### Setting the density of PtSi (Pnma) by adjustment of strain along [010] under uniaxial stress

For PtSi (Pnma), the strain along [010] under uniaxial stress is varied until the calculated density equals 12.24 g/cm³ within 0.01 g/cm³. All runs use MACE-MPA-0 in MACE. Only the following settings can be evaluated: -1, 0, +1 and +2 %.

A first calculation at 0 % yields 12.21 g/cm³. With the result too low, the next setting is chosen on the side indicated by physics: stretching a crystal usually lowers its density. The run at -1 % returns 12.24 g/cm³. This satisfies the tolerance, and the search is concluded.